Biaxial strain in the (001) plane needed for a given mean nearest-neighbour distance in BaSrHf2O6 (P4/mmm)

This entry records a search for the biaxial strain in the (001) plane at which BaSrHf2O6 (P4/mmm) attains a mean nearest-neighbour distance of 2.242 Å to within 0.003 Å, using PET-MAD-S 1.6+D3(BJ) in UPET. Calculations for this entry are available only at -3, -1.5, 0, +1.5 and +3 %.

The search begins at -1.5 %, where the result is 2.212 Å. The value so far is too low, and since stretching a crystal usually moves its atoms apart, the next setting to try is 0 %, which gives 2.229 Å.

Taking a straight line through the previous two runs, the target falls at about +1.1 %, and the closest setting that can be used, +1.5 %, produces 2.242 Å. The result lies within the allowed deviation from the target, so the search ends after three runs.